This section seeks the biaxial strain in the (001) plane at which Cu5AuSn4Bi2 (Cm) attains a volume per atom of 19.99 Å³, to within 0.03 Å³, using r2SCAN as implemented in VASP. Calculations are available only at -2.25, -1.5, -0.75 and 0 %, so the answer can be given only in terms of these settings.

Starting at 0 %, the first run returns 20.34 Å³. It is established that stretching a crystal usually gives it more volume. As the value found up to this point is too high, the search continued at -1.5 %, where the calculation gave 19.97 Å³. The search concludes at -1.5 % with a value of 19.97 Å³, meeting the target of 19.99 Å³ after two runs. Interpolation between the calculated points places the setting for exactly 19.99 Å³ at about -1.419 %.